### Screening crystals of space group R3 for a target band gap

Calculations with LDA in SIESTA, done for one candidate at a time, are used to find which of 9 crystals of space group R3 has a band gap of 0.671 eV, within 0.100 eV.

The table below lists the volume per atom of each candidate, taken from earlier calculations.

```
candidate   volume per atom (Å³)
Li2TaNbO6                  10.20
MgCdSn2O6                  11.88
Mg6TeSe5                   26.96
ZrHfTiTe6                  27.12
ZnGeSn2O6                  11.90
KLi3Nb4O12                 11.02
GaIn6P7                    24.29
Li7TaSe6                   18.94
ScAl3O6                     8.99
```

Among crystals of space group R3, a larger volume per atom has mostly gone with a smaller band gap in earlier results, and the search uses this as a guide.

The first candidate is MgCdSn2O6, with a band gap of 1.648 eV. This is too high, so a crystal with a larger volume per atom comes next: ZnGeSn2O6, whose volume per atom is 11.90 Å³. It gives 0.825 eV. Too high. Moving to a larger volume per atom, the next choice is Li7TaSe6 (18.94 Å³), which yields 0.731 eV. That is close enough to 0.671 eV, so the search stops after three runs.